## Screening crystals of four elements for a target mean nearest-neighbour distance

This search looks among 17 crystals of four elements for one whose mean nearest-neighbour distance is 2.696 Å within 0.030 Å, calculating candidates one by one with PET-OMat-S in UPET.

The candidates and their known mean atomic mass are listed below.

| candidate | structure | mean atomic mass (u) |
|---|---|---|
| TiTaSiGe | Pmn2_1 | 82 |
| TaNbCo9W | R3m | 82 |
| AlGaIn2N4 | I-4 | 48 |
| Na2LiCuS2 | P-6m2 | 30 |
| Ga3In4AsP6 | R3m | 66 |
| Be3HgSe2S2 | R3m | 56 |
| Rb2NaRhF6 | Fm-3m | 41 |
| CaLaPd4Ge4 | C2/m | 90 |
| Nb2Fe8WMo | P3m1 | 76 |
| Mg2Zn5CdTe8 | R3m | 94 |
| Li16Sb2N8O | R-3 | 18 |
| Hf2Ti4CN | P-3m1 | 72 |
| KMoAsCl2 | P-6m2 | 56 |
| Ga2InSbAs2 | I-4m2 | 88 |
| Cd2Co3Ni3C2 | P4mm | 60 |
| Mg3Zn2CdS6 | P3m1 | 42 |
| MgCd2HgS4 | P3m1 | 72 |

For crystals of four elements, earlier results indicate that the mean nearest-neighbour distance is mostly larger where the mean atomic mass is higher, and the search made use of this.

The first calculation, for Nb2Fe8WMo, yields 2.475 Å.

To raise the result, we choose a crystal with a higher mean atomic mass, Mg2Zn5CdTe8 at 94 u, which gives 2.710 Å.

That places it within the tolerance, and the search concludes after two runs.